**Finding the pressure that gives Cu3Rh (Cmme) a chosen mean nearest-neighbour distance**

For Cu3Rh (Cmme), a mean nearest-neighbour distance of 2.5065 Å is targeted, with a tolerance of 0.0020 Å. The pressure is varied, and each setting is calculated with PBE in VASP. The available runs cover the settings 0, 2, 4 and 6 GPa. No other setting can be run.

The first run, at 0 GPa, gives 2.5181 Å. The last result was too high. The correction follows from the fact that pressure usually brings the atoms closer together. The next run was made at 2 GPa. This gave 2.5055 Å. With 2.5055 Å at 2 GPa, the target is reached. This took two runs. The setting for exactly 2.5065 Å, interpolated between the runs, is about 1.84 GPa.